Tuning the lattice parameter a of H3C8NOF2 (P2_1/c) through the pressure

Our aim is to find the pressure at which H3C8NOF2 (P2_1/c) has a lattice parameter a of 12.6529 Å, within 0.0100 Å. To this end we carry out a series of rVV10 calculations in the unnamed plane-wave code. In answering this, we are restricted to the settings at which a run can be made, namely 0, 2, 4 and 6 GPa.

At 4 GPa, the first calculation gives a value of 12.6746 Å. We know that pressure usually shortens the lattice parameters. With the current value too high, this points us toward 6 GPa, and the run there gives 12.6177 Å. The search ends without a setting that hits the target. The results for the neighbouring settings 4 GPa and 6 GPa bracket 12.6529 Å, but neither lies within the tolerance. Interpolating linearly between them, the target would be reached at about 4.8 GPa, while the closest actual result is that of 4 GPa, 12.6746 Å.